I want to find the biaxial strain in the (0001) plane at which SrPtTeO6 (P312) has a mean nearest-neighbour distance of 2.005 Å, within 0.001 Å. For this, I run r2SCAN+D3(BJ) calculations in the unnamed plane-wave code. The set of settings I can compute is fixed to -4.5, -3, -1.5 and 0 %, and no other setting can be checked.

I start at -3 %. The result is 1.996 Å.

The last run left the value too low. Given that stretching a crystal usually moves its atoms apart, the next setting should be -1.5 %. With it I get 2.004 Å. This is close enough to 2.005 Å, so no further run is needed.